Steering the volume per atom of VSi2 (P6_422) with the strain along [11-20] under uniaxial stress

At what strain along [11-20] under uniaxial stress does the volume per atom of VSi2 (P6_422) reach 12.856 Å³, within 0.020 Å³? Calculations with PBE in GPAW 26.7.0 answer the question. The calculations could be run only at -4.5, -3, -1.5 and 0 %.

The first run, at −3 %, gives 12.586 Å³. The value stands too low at this point. Because stretching a crystal usually gives it more volume, the right move is clear. The search goes to −1.5 %. There it finds 12.720 Å³. A straight line through the last two runs reaches the target at about 0.0 %. The nearest available setting is 0 %, which gives 12.858 Å³. That counts as a match for 12.856 Å³. The search stops after three runs.